## Screening of crystals that contain indium by effective electron mass

Which of 12 crystals that contain indium has an effective electron mass of 0.136 mₑ, within 0.010 mₑ? The effective electron mass is calculated with r2SCAN in the unnamed plane-wave code, one candidate at a time. For reference, the minimum direct gap of each candidate, known from previous calculations, is tabulated here.

| candidate | structure | minimum direct gap (eV) |
|---|---|---|
| NaInTe2 | I4/mcm | 1.161 |
| GaInO3 | P6_3/mmc | 2.460 |
| AlIn4As5 | R3m | 0.417 |
| Ga3In2P5 | R3m | 1.208 |
| In2CdTe4 | I-4 | 1.353 |
| Cs2InAgCl6 | Fm-3m | 1.604 |
| YIn4N5 | C2/m | 0.968 |
| InAlN2 | Cm | 1.619 |
| Y2Sc2InN5 | C2/m | 1.595 |
| NbInO4 | Cmmm | 2.531 |
| YGa2InO6 | P-3m1 | 2.843 |
| AlGa2In3N6 | P31m | 0.948 |

Earlier results for crystals that contain indium show that those with a larger minimum direct gap mostly have a larger effective electron mass. This trend, which holds for crystals that contain indium, was used to guide the choice.

GaInO3 is calculated first: 0.223 mₑ. Too high. Next is InAlN2, whose minimum direct gap is smaller (1.619 eV). Result: 0.188 mₑ. Since the result is too high, In2CdTe4 follows, its minimum direct gap being smaller at 1.353 eV. It gives 0.135 mₑ. This crystal is the one sought, and the search ends here.